Looking through crystals of space group I-4m2 for a wanted effective electron mass

The task is to pick out, from 9 crystals of space group I-4m2, a crystal whose effective electron mass is 0.29 mₑ within 0.02 mₑ. Candidates are run one after another with PBEsol in GPAW 26.7.0. The candidates and their minimum direct gaps, known from earlier runs:

```
candidate,minimum direct gap (eV)
SnSiO4,2.79
AlGa2As2P,1.32
KScF4,5.98
CsGaF4,5.31
Y2MoGeS8,0.76
BeCd2Te2S,0.95
MgHg2S3,0.53
Zn3Te2S,1.04
KLiMgTe2,2.31
```

Earlier results for crystals of space group I-4m2 show that those with a larger minimum direct gap mostly have a larger effective electron mass. Used this to choose the next candidate. Run 1: AlGa2As2P, with an effective electron mass of 0.08 mₑ. Going to a larger minimum direct gap because the value is too low: KLiMgTe2, minimum direct gap 2.31 eV, result 0.21 mₑ. The last two results, joined by a straight line, meet the target at a minimum direct gap of about 2.92 eV. Of the remaining crystals, SnSiO4 (2.79 eV) is closest. It gives 0.30 mₑ. This crystal meets the target of 0.29 mₑ. Search ended after three runs.